Search among crystals of space group I4mm for a given longitudinal speed of sound

This entry records a search among 11 crystals of space group I4mm for one with a longitudinal speed of sound of 3.99 km/s, to within 0.20 km/s. Candidates are calculated one after another using PBEsol in the unnamed code.

The table below lists the mean nearest-neighbour distance of the candidates, taken from previous calculations.

\begin{tabular}{lr}
\hline
candidate & mean nearest-neighbour distance (Å) \\
\hline
Ti2Al2RhIrRu2 & 2.60 \\
TiTaNbC3 & 2.16 \\
BaTa2Al2Pb3O12 & 2.09 \\
BaCuSn3 & 2.82 \\
YScInN3 & 2.25 \\
Ti2V2Si4As3P & 2.51 \\
Nb2V2Si4As3P & 2.53 \\
Ac4BrCl3O4 & 2.72 \\
AlCoCu & 2.43 \\
ZrHfTiN3 & 2.17 \\
TiTaVC3 & 2.09 \\
\hline
\end{tabular}

The choice is guided by a trend seen in earlier results for crystals of space group I4mm: where the mean nearest-neighbour distance is larger, the longitudinal speed of sound is mostly lower.

First, TiTaNbC3 was calculated, giving 8.10 km/s. The result exceeds the target. The next candidate is therefore BaCuSn3, whose mean nearest-neighbour distance is larger at 2.82 Å. Its result was 3.55 km/s. The straight line through the two latest results met the target at a mean nearest-neighbour distance of about 2.76 Å, and Ac4BrCl3O4, at 2.72 Å, was the nearest candidate left. It gave 3.90 km/s. This identifies the crystal in question, and no further candidates were examined.